Calculations with PBE+D2 in Quantum ESPRESSO are used to find the biaxial strain in the (0001) plane at which Cr4AlSnC2 (P-6m2) has a net spin moment per atom of 0.32 μB, within 0.01 μB. Structural relaxation had been carried out separately, with PBEsol, prior to these calculations. Runs are possible only at the following settings: -2.4, -1.2, 0 and +1.2 %.

A first run is made at 0 % and gives 0.13 μB. The value falls short of the target. Since the direction is not known from a single run, a second run is made at -2.4 %, giving 0.08 μB. The change moved away from the target. The next run is therefore made on the other side, at +1.2 %, giving 0.32 μB. This lies within the tolerance of the target, and the search is stopped here.